In search of the right biaxial strain in the (111) plane: the in-plane stress of SiC (zinc blende)

The aim here is to find the biaxial strain in the (111) plane at which SiC (zinc blende) attains an in-plane stress of 5.5 GPa, to within 1.0 GPa. The answer comes from calculations with PBEsol, run in VASP. Calculations are available only at the following settings: -2, -1, +1 and +2 %.

Starting at -1 % gives a value of -6.2 GPa.
It is well established that more stretching needs more tensile stress. As the current result was too low, the setting +2 % was the sensible next choice, and it returned 10.9 GPa.
A linear estimate from the two most recent results points to roughly +1.1 %. The closest setting that can be used is +1 %, and it yields 5.7 GPa.
That is close enough to the target of 5.5 GPa, so the search stops after three runs.